One at a time, 13 crystals of three elements are calculated with SevenNet-l3i5 in SevenNet 0.13.0 until one gives a maximum zone-centre phonon frequency without LO shift of 365.77 cm⁻¹ within 20.00 cm⁻¹. Earlier calculations give the bulk modulus of each candidate, as listed below.

```
candidate	bulk modulus (GPa)
NiPdGe (P-62m)	154.0
NbAlO4 (Cmmm)	203.1
LuCo4P2 (P4_2/mnm)	192.7
MnCoNi2 (P2/m)	150.3
CdSnO3 (R32)	138.4
AlInO3 (R3c)	167.3
AlGa6Sb7 (R3)	27.4
HfNbC2 (P-6m2)	289.6
RbPbI3 (cubic perovskite)	21.6
NbMnFe4 (P-6m2)	127.4
Fe3Co2Pd5 (C2/m)	171.0
MnCo4Ni3 (P-4m2)	162.5
WMoC (R3m)	239.6
```

Guided by earlier results for crystals of three elements, in which a higher bulk modulus mostly accompanies a higher maximum zone-centre phonon frequency without LO shift, the search picks candidates accordingly.

We begin with WMoC, obtaining 508.73 cm⁻¹. A lower bulk modulus is needed, and LuCo4P2 (192.7 GPa) is calculated next, returning 364.10 cm⁻¹. Matching the target of 365.77 cm⁻¹, this crystal is the one sought, found after two runs.